We have 13 crystals that contain sulfur and want one whose density is 4.4 g/cm³, give or take 0.1 g/cm³. The density is calculated with VASP 6.6.1 at the PBE+D3(BJ) level, one crystal at a time.

We can make use of the mean atomic mass, which is known for every candidate and given in this table.

| candidate | mean atomic mass (u) |
|---|---|
| Nb2W2Te2SeS5 (Pm) | 87 |
| ReMoSe2S2 (Cm) | 84 |
| NbGaS4 (P-6m2) | 48 |
| TaWMo2S8 (P3m1) | 68 |
| Sb2S3 (Pnma) | 68 |
| Pt4Te3Se4S (Pm) | 126 |
| ReMoSe2S2 (R3m) | 84 |
| ReMo2SnS8 (P-6m2) | 63 |
| HfTiMo2Te4S4 (P3m1) | 88 |
| ZrHf3Se2S6 (Cm) | 81 |
| NbMoSeS3 (P-6m2) | 61 |
| Sb4Se3S3 (P2_1/m) | 82 |
| Sn2SeS3 (R-3m) | 69 |

Among crystals that contain sulfur, a higher mean atomic mass has mostly gone with a higher density in earlier results, and this helps us decide what to try next. We start with ReMoSe2S2 (Cm), whose density comes out as 7.6 g/cm³. Since the value is too high, we look for a lower mean atomic mass. NbGaS4 has 48 u, and its result is 4.4 g/cm³. This lies within the tolerance, so we have found our crystal after two runs.